For SiC (wurtzite), we searched for the thickness of a hydrogen-capped film with (10-10) faces yielding a band gap of 2.483 eV within 0.020 eV, with each run calculated at the PBEsol level in VASP 6.6.1. The crystal structures used in these calculations had previously been relaxed at the PBE level. Runs can be carried out only at 8, 10.7, 13.4 and 16.1 Å, with no intermediate settings.

A first calculation at 8 Å gives a value of 2.838 eV. With the first run placed at one end of the range of settings and its result too high, all remaining candidates lie on a single side. Among them, 13.4 Å comes next, and it gives 2.478 eV. This agrees with the target of 2.483 eV within the tolerance, and the search therefore ends here.